**Which of the films that contain oxygen has the electron affinity I was after**

The question is which of 11 films that contain oxygen has an electron affinity of 4.064 eV, within 0.060 eV. I calculated the electron affinity one candidate at a time with vdW-DF2 in SIESTA. For the structures I used PBEsol relaxations done in advance, with a different method from the one used here.

For each candidate, the band gap is known from earlier calculations and is shown below.

| candidate | crystal structure | film | band gap (eV) |
|---|---|---|---|
| In2Ge2O7(110) | C2/m | 10.5 Å | 1.4 |
| LuVO4(001) | I4_1/a | 8.2 Å | 2.6 |
| Mg5ZnO6(100) | C2/m | 6.3 Å | 3.3 |
| MgSiO3(100) | – | 10 Å, Si at the surface | 3.2 |
| ZnCd2HgO4(11-20) | P3m1 | 3.5 Å | 1.3 |
| MgGeO3(001) | C2/c | 5.1 Å | 2.7 |
| CaCdS2O8(010) | Amm2 | 6.9 Å | 3.8 |
| ZrHfO4(001) | P2_1/c | 5.4 Å | 3.4 |
| InGaZnO4(11-20) | R3m | 5.0 Å | 1.1 |
| YTaO4(010) | P2/c | 16.3 Å | 4.1 |
| Pb2O3(010) | Cmcm | 16.6 Å | 1.1 |

I chose the next candidate using a trend from earlier results: for films that contain oxygen, a larger band gap mostly means a smaller electron affinity.

1. I started with ZrHfO4(001), which gives 3.520 eV.
2. That is too low. The next candidate has a smaller band gap. It is LuVO4(001), at 2.6 eV, and it gives 5.101 eV.
3. Linearly, the last two results point to a band gap of about 3.1 eV. The nearest remaining crystal is MgSiO3(100) with 3.2 eV. It comes out at 3.600 eV.
4. To bring the value up, MgGeO3(001) is chosen for its smaller band gap (2.7 eV). Result: 4.105 eV.

So this is the crystal I was looking for.